# Steering AlGa2In3P6 (Pm) towards a target minimum direct gap through the pressure

Our target is a minimum direct gap of 1.024 eV for AlGa2In3P6 (Pm), within 0.010 eV, and the setting to vary is the pressure. Each run is a PBEsol calculation in CP2K 2026.2. Each structure had first been relaxed with r2SCAN, a separate method from that used for the calculations themselves. Any answer has to come from a short list, since runs are available at 0, 1.5, 3 and 6 GPa and nowhere in between.

We begin at 3 GPa, which yields 1.199 eV. So far the value is too high, and with a single run there is no telling which direction helps. At 0 GPa, the second run gives 1.022 eV.

This falls within the tolerance of the target, and the search ends after two runs. To hit 1.024 eV exactly, interpolation between the runs suggests a setting of about 0.03 GPa.